The density of crystals that contain platinum and a search for a target value

The question is which of 10 crystals that contain platinum has a density of 6.402 g/cm³, within 0.300 g/cm³. The density is calculated for one candidate at a time, with PBEsol in VASP. For every candidate, the mean atomic mass is known beforehand. The following table gives it.

```
candidate   structure  mean atomic mass (u)
ZnAu5Pt6        P-6m2                   185
FeCoNiPt           Pm                    92
Hf3PtSi4           Pm                   105
Fe4Co2NiPt       Cmmm                    74
Al3CuPt          I4mm                    68
PtTe         wurtzite                   161
PtWO4            Cmmm                    74
CoPtB            Ima2                    88
Ti3PtSi4           Pm                    56
MgZn2InPt2       Imm2                   110
```

For crystals that contain platinum, earlier results link mean atomic mass and density. When the mean atomic mass is higher, the density is mostly higher as well. This guides the search.

The search begins with Hf3PtSi4, which gives 10.659 g/cm³. The value lies above the target. So the next candidate should have a lower mean atomic mass. We take Ti3PtSi4, whose mean atomic mass is 56 u. The result is 6.468 g/cm³. The value meets the target of 6.402 g/cm³. The search ends with this crystal.